This search looked for a crystal among 9 crystals of four elements with an effective electron mass of 0.29 mₑ, within 0.03 mₑ. The effective electron mass was computed one candidate at a time, with LAK in VASP 6.6.1. The crystal structures used here had been relaxed beforehand with PBEsol. The following table gives the minimum direct gap of the candidates, which had been calculated earlier.

```
candidate,structure,minimum direct gap (eV)
CaLi2PbO4,I-42m,2.2
MgScGaO4,R3m,4.2
Al6SbAs2P3,C2,1.9
Zn4SnSe2S3,R3m,1.1
LiLu4AlS8,F-43m,2.0
YSc2AlN4,I4/mmm,1.0
K2Ge2I3Br3,Cm,0.6
BaSrTi2O6,Cm,3.0
Al4Ga2P5N,P3m1,0.5
```

Among crystals of four elements, a larger minimum direct gap had mostly come with a larger effective electron mass in earlier results, so this trend was followed when picking candidates.

For the first candidate, MgScGaO4, the effective electron mass was 0.45 mₑ. Since the result was above the target, I moved to a smaller minimum direct gap and took CaLi2PbO4 (2.2 eV). This gave 0.59 mₑ. Against the rule of thumb, CaLi2PbO4 took the result further from the target. The minimum direct gap was clearly not the only thing that counted, and the search went on. Since the result was above the target, I moved to a smaller minimum direct gap and took YSc2AlN4 (1.0 eV). This gave 0.31 mₑ. This was the crystal that was being looked for, so the search ended.